The question addressed here is the biaxial strain in the (100) plane needed for the density of Sr2TiSnO6 (I4/m) to reach 5.63 g/cm³ within 0.02 g/cm³. It is answered by MACE-MPA-0 calculations run in MACE. Calculations are available only at -4.5, -3, -1.5 and 0 %.

The first run, at -1.5 %, gives 5.74 g/cm³.

It is known that stretching a crystal usually lowers its density. Given a result that is too high, the search continued with 0 %, which gave 5.63 g/cm³.

This lies within the tolerance, and the search ends after two runs.